Sought is a crystal among 10 crystals of space group C2/m whose density of states near the Fermi level is 0.569 states/eV per atom (within 0.020 states/eV per atom). Candidates are calculated one after the other with LDA, using VASP 6.6.1. Prior to these calculations, the structures were relaxed with rVV10.

The mean atomic mass is already known for each candidate and is listed below.

```
candidate  mean atomic mass (u)
AlBAs2                    46.91
Pt2MoS6                   75.39
SiSeBr2                   66.72
VPtSe2S2                  78.01
TaPt2S6                   84.83
PtWSe2S2                 100.16
AlBSb2                    70.33
NbPtSe2S2                 85.01
TaPtSe2S2                 99.68
B2AsN                     27.64
```

Earlier results for crystals of space group C2/m show that those with a higher mean atomic mass mostly have a higher density of states near the Fermi level. This was used to guide the choice of candidates. VPtSe2S2 is calculated first, and its density of states near the Fermi level comes out as 0.464 states/eV per atom. The value lies below the target, and a candidate with a higher mean atomic mass is taken: NbPtSe2S2 (85.01 u), which gives 0.593 states/eV per atom. The linear estimate from the last two results is a mean atomic mass of about 83.71 u. The remaining candidate nearest to that is TaPt2S6, at 84.83 u, and it gave 0.580 states/eV per atom. The search is complete at this point. The crystal sought is this one, found after three runs.